I look for an electron affinity of 2.7 eV, within 0.1 eV, among 11 films that contain sulfur. Each candidate is calculated separately with SCAN in VASP 6.6.1. I relaxed all crystal structures with r2SCAN before these calculations. Known band gaps of the candidates, from earlier calculations:

| candidate | crystal structure | film | band gap (eV) |
|---|---|---|---|
| KYS2(11-20) | R-3m | 6.1 Å | 2.2 |
| Cd2HgTeS2(11-20) | P3m1 | 6.4 Å | 1.5 |
| ZrHfS4(100) | I-4m2 | 5.1 Å | 1.6 |
| Ag2SO4(010) | Fddd | 14.2 Å | 1.6 |
| InAgS2(010) | Pna2_1 | 12.3 Å | 1.4 |
| CdHgS2(11-20) | R3m | 8.3 Å | 1.4 |
| Zr2HfS6(0001) | P-3m1 | 8.7 Å | 1.0 |
| RbKS3(100) | Cmc2_1 | 7.4 Å | 2.0 |
| TlS(101) | I4/mcm | 10.2 Å | 1.4 |
| CdS(110) | zinc blende | 10.3 Å | 1.9 |
| ZrSeS(110) | Imma | 10.7 Å | 0.9 |

I rely on a trend seen in earlier results for films that contain sulfur: a larger band gap usually means a smaller electron affinity.

First candidate: ZrHfS4(100). Result: 4.9 eV. The result is above the target, so the next pick has a larger band gap. That is KYS2(11-20), with 2.2 eV, and it gives 2.3 eV. A linear estimate gives a band gap of about 2.1 eV. Among the remaining candidates, RbKS3(100) is closest with 2.0 eV. It gives 2.7 eV. That matches 2.7 eV, so the search ends here.